At which pressure does the lattice parameter c of Al2Sn (Immm) reach 9.9980 Å, within 0.0100 Å? This is answered by calculations with PBE in VASP. For this question, the available settings are 0, 1, 2, 3 and 4 GPa only.

Starting at 3 GPa, the calculation gives 10.0256 Å.

The value so far is too high. Since pressure usually shortens the lattice parameters, the next setting is 4 GPa, which gives 9.9572 Å.

The search ends without a match. Between the neighbouring settings 3 GPa and 4 GPa the result passes the target of 9.9980 Å, yet both results lie outside the tolerance. 3 GPa comes closest, at 10.0256 Å. Linear interpolation puts the target at about 3.4 GPa.